The question considered here is which biaxial strain in the (001) plane gives MnFe4Co3 (Cmm2) a strain normal to the plane of 1.04 %, to within 0.10 %. It is answered with PBE calculations carried out in VASP 6.6.1. The set of settings at which calculations were possible is limited to -1.5, -0.75, +0.75 and +1.5 %.

A first run is made at +0.75 %, giving -0.53 %. Given that the present result is too low, and given that a crystal that is stretched in a plane usually gets thinner across it, the appropriate next setting is -1.5 %. It gives 1.05 %. The search is thus complete after two runs: -1.5 % gives 1.05 %, which is within the tolerance.